The task is to find, among 12 crystals that contain indium, one with a band gap of 0.78 eV (within 0.03 eV). Candidates are calculated one by one using PBE in ABINIT. The structures come from an earlier relaxation with PBEsol.

For guidance, here is the known mean atomic mass of each candidate.

```
candidate      structure  mean atomic mass (u)
GaInAsP               Pm                 72.61
YSc2InN4              P1                 43.71
InAgSe2            I-42d                 95.16
AlInBi2              R3m                139.94
K2InAgCl6          Fm-3m                 51.36
Ga3InAsP3           P3m1                 61.48
Cs2InAgBrCl5        I4mm                 74.57
InCuSe2            I-42d                 84.08
In2AsP            Pmn2_1                 83.88
Cs2InAgBr3Cl3       Fmm2                 83.46
Ba2TaInO6         P4/mmm                 66.64
Ta2InSnS4          P-6m2                 90.46
```

For crystals that contain indium, the mean atomic mass and the band gap have mostly moved in opposite directions in earlier results. So we pick candidates with that in mind. For InCuSe2, the first candidate, the calculation gives 0.00 eV. The result is too low. We move to YSc2InN4, whose mean atomic mass is lower at 43.71 u, and get 0.79 eV. This crystal meets the target, and we stop.